**Search over thickness of a film with (001) faces for a target mean nearest-neighbour distance in Ti2AlO5 (Cmcm)**

The search described below seeks the thickness of a film with (001) faces at which Ti2AlO5 (Cmcm) has a mean nearest-neighbour distance of 1.8645 Å, within 0.0030 Å, with every run done with PBEsol in the unnamed plane-wave code. Runs are available at 4.8, 9.7, 14.5 and 19.3 Å and at no other settings, which means the setting in question can only be one of these.

The search begins at 9.7 Å, where the result is 1.8450 Å. This is too low, and since one run alone does not show which way to go, a second run is made at 14.5 Å, giving 1.8600 Å. The change went the right way but fell short, and a run further along, at 19.3 Å, yields 1.8666 Å. This lies within the tolerance, so the search ends here after three runs.